### Finding a target transverse speed of sound among crystals of space group P6_322

The target is a transverse speed of sound of 3.9 km/s, with a tolerance of 0.1 km/s. The candidates are 9 crystals of space group P6_322. The transverse speed of sound comes from PBEsol calculations in VASP, one crystal at a time. Each candidate is listed below with its mean atomic mass, which is already known.

| candidate | mean atomic mass (u) |
|---|---|
| Pt3N | 150 |
| Ti3N | 39 |
| TaAl5 | 53 |
| MgNi2Te3 | 87 |
| LiTaO3 | 47 |
| Al5Mo | 38 |
| Hf3CN2 | 96 |
| Cu5W | 84 |
| Al5W | 53 |

Within crystals of space group P6_322, the transverse speed of sound is mostly lower where the mean atomic mass is higher. Earlier results show this trend. It guides which candidate comes next. The first candidate is TaAl5. Its transverse speed of sound comes out at 3.5 km/s. This is too low. A crystal with a lower mean atomic mass is next: Ti3N, with 39 u. It gives 3.9 km/s. The crystal meets the target. No further candidates are needed.